At which pressure would the lattice parameter b of NiPt2IrSi4 (Pm) come to 3.413 Å, within 0.006 Å? We answered this with MACE-MPA-0 runs in MACE 0.3.16. The available runs covered 0, 4, 8 and 16 GPa and no other settings.

The search began at 0 GPa, with a result of 3.523 Å. So far the value had been too high. As pressure usually shortens the lattice parameters, the search continued at 4 GPa, where the result was 3.493 Å. A straight line through the last two runs reached the target at about 14.7 GPa. The nearest available setting was 16 GPa, which gave 3.413 Å. This met the target of 3.413 Å within the tolerance after three runs in total.